We seek the biaxial strain in the (001) plane that brings the strain normal to the plane of BaGd (CsCl type) to 5.9 %, within 0.5 %, using LDA calculations in VASP 6.6.1. Restriction: the setting is limited to -2, -1, +1 and +2 %.

First result, at −1 %, is 2.9 %. The value so far is too low. Since a crystal that is stretched in a plane usually gets thinner across it, the next setting is −2 %, on the side this indicates. It gives 5.6 %. That meets the target: −2 %, with 5.6 %, after two runs.